For 14 crystals that contain indium, a volume per atom of 26.1 Å³ is sought, within 0.6 Å³. One candidate at a time is calculated, using MACE-MPA-0+D3(BJ) in MACE 0.3.16.

The mean atomic mass of each candidate is available beforehand. It is shown here.

```
candidate	mean atomic mass (u)
ScAlInN3 (Imm2)	38
In2Ge2O7 (C2/m)	44
Ga5InN6 (R3)	46
GaIn3N4 (P6_3mc)	59
NbInO4 (Pban)	45
YInO3 (R32)	50
In4P3N (R3m)	71
GaInO3 (R3)	47
In2CdO4 (spinel)	58
GaInSeS (P3m1)	74
InP (wurtzite)	73
Al2InAs3 (C222)	66
GaIn4Sb2As3 (Cm)	100
YIn4N5 (Immm)	62
```

The choice is guided by earlier results for crystals that contain indium. In these, a higher mean atomic mass mostly went with a larger volume per atom.

The first choice is YIn4N5, with a result of 13.1 Å³. The value is too low. The next candidate, GaInSeS, has a higher mean atomic mass (74 u). For it, 25.9 Å³ is obtained. The crystal sought has therefore been found.